### Target minimum direct gap of SiC (zinc blende): determination of the thickness of a hydrogen-capped film with (110) faces

Calculations with r2SCAN in VASP determine the thickness of a hydrogen-capped film with (110) faces at which the minimum direct gap of SiC (zinc blende) comes to 2.9 eV, within 0.1 eV. Calculations are available only at 4.6, 6.2, 7.7 and 9.2 Å.

The first run, at 7.7 Å, gives 2.6 eV.
The result falls short of the target, and one run cannot show the way, so a run at 9.2 Å follows. It yields 2.4 eV.
The last step moved away from the target, so 6.2 Å, on the other side, comes next: 2.9 eV.
This meets the target within the tolerance, and no further runs are needed.